Using PET-OMat-S in UPET 0.3.1, we calculate the density of 15 crystals that contain lanthanum one by one until a value of 5.264 g/cm³, within 0.100 g/cm³, is found. For each candidate, the mean atomic mass is available in advance, as listed below.

| candidate | structure | mean atomic mass (u) |
|---|---|---|
| La3LuO6 | P3m1 | 69 |
| LaHf3Bi5 | P-62m | 191 |
| LaFe3B4O12 | R32 | 27 |
| La2BiN | P4/nmm | 125 |
| La2TiNiO6 | Fm-3m | 48 |
| LaTiO3 | R-3 | 47 |
| LaTaO4 | P2/c | 64 |
| LaClO | P4/nmm | 63 |
| La2SO2 | P-3m1 | 68 |
| LaSi2 | I4_1/amd | 65 |
| LaCeRu2Sn2 | P-6m2 | 120 |
| La3YAl4O12 | Im-3m | 40 |
| LaMg2 | P6_3/mmc | 63 |
| La2TiO5 | Pnma | 51 |
| LaZnAuSb2 | P3m1 | 129 |

For crystals that contain lanthanum, earlier results indicate that the density is mostly higher where the mean atomic mass is higher. This trend guides the search. LaFe3B4O12 is calculated first and gives a density of 4.257 g/cm³. The value is too low. We therefore turn to LaClO, whose mean atomic mass is higher at 63 u, and obtain 5.307 g/cm³. It is the crystal that was looked for, and the search ends here.